Runs with PBEsol in GPAW 26.7.0 are to find the pressure at which the band gap of Zn2Sn3O8 (C2/m) is 1.450 eV, within 0.006 eV. Settings other than 0, 1.5, 3 and 4.5 GPa cannot be run.

The first setting, 0 GPa, gives 1.404 eV.

Since the first run already sat at an end of the range and came out too low, the search can only move the other way. 1.5 GPa gives 1.450 eV.

This is within tolerance, and the search ends after two runs.